## Screening of crystals that contain nickel for a chosen mean nearest-neighbour distance

The question is which of 12 crystals that contain nickel has a mean nearest-neighbour distance of 2.00 Å, within 0.02 Å. The mean nearest-neighbour distance is calculated with PBE in VASP 6.6.1, one candidate at a time. The table lists the known mean atomic mass of each candidate.

```
candidate           mean atomic mass (u)
AlNi2O4 (spinel)                      30
NiAgPt2 (P4/mmm)                     139
MnNi6O8 (R-3m)                        36
Al2CoNi (Imm2)                        43
Co3Ni2Pd (P-3m1)                      67
Co3NiSi8 (Cmmm)                       38
Ti3Co2NiSi3 (Amm2)                    45
Ni3RuSi3Ge (Pm)                       54
NiBiO3 (P4mm)                         63
ZrNiRuSi2 (I-4m2)                     61
NiPdPt4Ge3 (Pm)                      129
MnNiCl4 (Cmmm)                        43
```

Guide for the search: earlier results for crystals that contain nickel. In these, the mean nearest-neighbour distance is mostly larger where the mean atomic mass is higher. The first candidate is Co3NiSi8. Its mean nearest-neighbour distance comes out as 2.31 Å. The last result is too high. A crystal with a lower mean atomic mass is next. This is AlNi2O4, with a mean atomic mass of 30 u. It gives 1.87 Å. A straight line through the last two results puts the target at a mean atomic mass of about 32 u. Among those left, MnNi6O8 comes nearest, at 36 u. It gives 2.01 Å. Its value meets the target of 2.00 Å within the tolerance. The search stops with this crystal.